For Ru (hcp), the biaxial strain in the (10-10) plane is sought at which the density equals 12.20 g/cm³ to within 0.03 g/cm³. The runs were made in SIESTA with PW91. Calculations can be carried out only at the following settings: -2.4, -1.6, -0.8 and 0 %.

A first run was made at 0 %, giving 12.12 g/cm³. The result so far is too low. Given that stretching a crystal usually lowers its density, the appropriate next setting is -0.8 %, and the value obtained with it is 12.25 g/cm³. Neither -0.8 % nor 0 % gives a result within the tolerance, although the target of 12.20 g/cm³ lies between their results and no setting exists between them. The setting -0.8 % comes closest, with 12.25 g/cm³. A linear estimate puts the target at about -0.49 %.